For In2SbAs (P-4m2), which strain along [001] under uniaxial stress gives a mean nearest-neighbour distance of 2.759 Å, within 0.001 Å? We answer this with calculations in the unnamed plane-wave code, using PBE. A run may be requested at -1.5, 0, +1.5 and +3 %, but not at any other setting.

A first calculation at 0 % yields 2.762 Å. As things stand the result is too high. We know that stretching a crystal usually moves its atoms apart, and this points towards -1.5 %. That setting gives 2.759 Å. That is close enough to the target to count, and the search ends here.